Which share of Se replaced by S brings VCu3Se4 (P-43m) to the wanted formation energy

Here is how I looked for the share of Se replaced by S that brings the formation energy of VCu3Se4 (P-43m) to -0.5237 eV/atom, within 0.0100 eV/atom. All runs used LDA in GPAW 26.7.0. Only 0, 25, 50, 75 and 100 % are available as settings for these runs.

Starting at 0 %, the calculation gave -0.4544 eV/atom.

After the first result came back too high at an end of the range, the search could only go one way. 25 % was next in line and returned -0.5192 eV/atom. With that, the target of -0.5237 eV/atom is met within the tolerance, and the search is done.